The task: among 12 crystals that contain zirconium, find one with a band gap of 3.26 eV, give or take 0.10 eV. Each candidate is calculated separately with PW91, using VASP. The atomic positions and cell shapes were taken from a relaxation with PBEsol. For every candidate the mean atomic mass is already known. Here it is:

\begin{tabular}{lrr}
\hline
candidate & structure & mean atomic mass (u) \\
\hline
ZrTa5Si3C3 & Cm & 93.02 \\
Zr3HfO8 & R-3m & 48.35 \\
LiZr2Hf & Pmm2 & 91.97 \\
ZrHfN2 & P4/mmm & 74.43 \\
ZrSnO4 & I4\_1/a & 45.66 \\
ZrSe2 & P4\_2/nmc & 83.06 \\
ZrTiSiGe & Pmmm & 59.95 \\
Zr2AuRhSn2 & R3m & 119.96 \\
Sr2ZrHfO6 & P4/mmm & 54.09 \\
Ba4ZrO6 & R-3c & 66.96 \\
ZrSiGe2O8 & P1 & 32.71 \\
Zr2Ti2Si3Ge & Pm & 54.38 \\
\hline
\end{tabular}

This trend holds for crystals that contain zirconium in earlier results: a higher mean atomic mass mostly comes with a smaller band gap. It helps us decide which candidate to try.

The first candidate is ZrSe2. Its band gap comes out as 0.42 eV.

This is too low, so a crystal with a lower mean atomic mass is chosen next: ZrSnO4, with a mean atomic mass of 45.66 u. It gives 3.34 eV.

So this crystal is the one we were looking for.